This section finds, by PBEsol+DMFT calculations in w2dynamics 1.1.5 on the bands of Quantum ESPRESSO 7.5, the thickness of a film with (111) faces at which the quasiparticle mass enhancement of Co (fcc) comes within 0.020 of 2.481. Structures: relaxed with PBEsol prior to the calculations reported here. The calculations assume a paramagnet at 600 K. Calculations are available only at 6, 10, 14 and 18 Å.

The first run, at 18 Å, gives 2.172.

The value from the first run, taken at the outermost setting, was too low. This left one side of the range open, and 14 Å was tried next, with the result 2.225.

The target has not yet been reached in this direction. At 6 Å, further on, the value is 2.476.

The deviation from the target 2.481 is within the tolerance, so the search stops here.